## Which of the crystals of space group R3 that contain oxygen has the volume per atom we want

I used MACE-MPA-0 in MACE to find which of 10 crystals of space group R3 that contain oxygen reaches a volume per atom of 10.441 Å³. The tolerance was 0.100 Å³, and each run covered one candidate. For all candidates, the mean atomic mass is known beforehand:

<table>
<tr><th>candidate</th><th>mean atomic mass (u)</th></tr>
<tr><td>Mg2TiGeO6</td><td>26.51</td></tr>
<tr><td>YSc3O6</td><td>31.98</td></tr>
<tr><td>Zn5CdO6</td><td>44.61</td></tr>
<tr><td>Hf2ZnHgO6</td><td>71.89</td></tr>
<tr><td>Na3NbH6O7</td><td>16.47</td></tr>
<tr><td>Mg2ZrGeO6</td><td>30.85</td></tr>
<tr><td>LaAl2BiO6</td><td>49.78</td></tr>
<tr><td>LuAl2BiO6</td><td>53.39</td></tr>
<tr><td>Mg2HfGeO6</td><td>39.57</td></tr>
<tr><td>Ni2PtTeO6</td><td>53.61</td></tr>
</table>

I went by a trend seen in earlier results for crystals of space group R3 that contain oxygen. Those with a higher mean atomic mass mostly have a larger volume per atom.

The search began with Ni2PtTeO6. That gives 11.822 Å³.

Too high, so I picked YSc3O6, whose mean atomic mass is lower at 31.98 u. Its result is 12.615 Å³.

YSc3O6 took the result further from the target. That shows the mean atomic mass is only a rough guide. To lower the result, Na3NbH6O7 is tried, with a lower mean atomic mass of 16.47 u. It gives 10.498 Å³.

That settles it, after three runs in total.